**Selecting among crystals of three elements by mean nearest-neighbour distance**

Which of 13 crystals of three elements has a mean nearest-neighbour distance of 1.989 Å, within 0.030 Å? To answer this, the mean nearest-neighbour distance is calculated for one candidate at a time with LDA in VASP 6.6.1.

The table below gives the known mean atomic mass of each candidate.

```json
[
  {"candidate": "Si3Ge3N8 (Pm)", "mean atomic mass (u)": 29.59},
  {"candidate": "CaRu2Ge2 (I4/mmm)", "mean atomic mass (u)": 77.50},
  {"candidate": "Ga2InAs3 (Imm2)", "mean atomic mass (u)": 79.84},
  {"candidate": "CrMo3N2 (C2/m)", "mean atomic mass (u)": 61.31},
  {"candidate": "GeSnTe2 (R-3m)", "mean atomic mass (u)": 111.63},
  {"candidate": "LuInN2 (P3m1)", "mean atomic mass (u)": 79.45},
  {"candidate": "V6SbN2 (P312)", "mean atomic mass (u)": 50.60},
  {"candidate": "Ga2AsP (R-3m)", "mean atomic mass (u)": 61.34},
  {"candidate": "TiMoN2 (P-6m2)", "mean atomic mass (u)": 42.96},
  {"candidate": "RbLaF4 (R-3m)", "mean atomic mass (u)": 50.06},
  {"candidate": "YCrO3 (R-3c)", "mean atomic mass (u)": 37.78},
  {"candidate": "SrLi4P2 (R-3m)", "mean atomic mass (u)": 25.33},
  {"candidate": "InAgAu3 (P3m1)", "mean atomic mass (u)": 162.72}
]
```

Among crystals of three elements, a higher mean atomic mass has mostly gone with a larger mean nearest-neighbour distance in earlier results, and the choice of candidates is guided by this.

The first calculation, for TiMoN2, yields 2.114 Å. This is too high, so the next candidate has a lower mean atomic mass: Si3Ge3N8, with 29.59 u. It gives 1.761 Å. A linear estimate from the last two results places the target at a mean atomic mass of about 38.23 u. The nearest remaining candidate is YCrO3, at 37.78 u, which yields 1.986 Å. This crystal matches the target within the tolerance and is the one sought.